The aim is to identify, among 8 films that contain selenium, one with a band gap of 2.810 eV within 0.060 eV. The candidates are calculated one after the other with r2SCAN in VASP. The mean nearest-neighbour distance of each candidate is known from earlier calculations and is listed in the table below.

```
candidate,crystal structure,film,mean nearest-neighbour distance (Å)
CdSeO4(100),Pmn2_1,9.9 Å,1.752
Zn2CdSe3(11-20),P3m1,6.1 Å,2.440
Cd2SeS(100),Pmn2_1,4.3 Å,2.500
Pb2SeS(100),Pmn2_1,6.4 Å,2.699
ZnHgTeSe(11-20),P3m1,6.5 Å,2.507
ZnHgSe2(11-20),P3m1,4.1 Å,2.429
MgCdSe2(11-20),R3m,4.3 Å,2.518
Cd2Pb3Se5(010),C2/m,12.0 Å,2.806
```

In earlier results for films that contain selenium, the band gap mostly falls as the mean nearest-neighbour distance rises, a larger mean nearest-neighbour distance going with a smaller band gap. This trend guides the selection.

A value of 1.655 eV results for ZnHgTeSe(11-20), the first candidate.

The value is too low. The next candidate is therefore CdSeO4(100), whose mean nearest-neighbour distance is smaller, at 1.752 Å, and for which 2.824 eV is obtained.

The target of 2.810 eV is met within the tolerance, and the search among the crystals ends here.